Finding the biaxial strain in the (0001) plane at which Mo2Se3S (P-3m1) reaches a target strain normal to the plane

At what biaxial strain in the (0001) plane does Mo2Se3S (P-3m1) reach a strain normal to the plane of 0.7 %, within 0.1 %? Calculations with LDA in CP2K 2026.2 can answer that, as follows. Runs can be set up at -1.5, -0.75, +0.75 and +1.5 %, but not at any setting other than these.

The first calculation is at −0.75 % and yields 0.4 %. So far the result is too low, and because a crystal that is stretched in a plane usually gets thinner across it, the search moves to −1.5 %. That run gives 0.8 %. That falls within the tolerance around the target, which ends the search. Exactly 0.7 % would lie at about −1.312 %, judging by interpolation between the runs.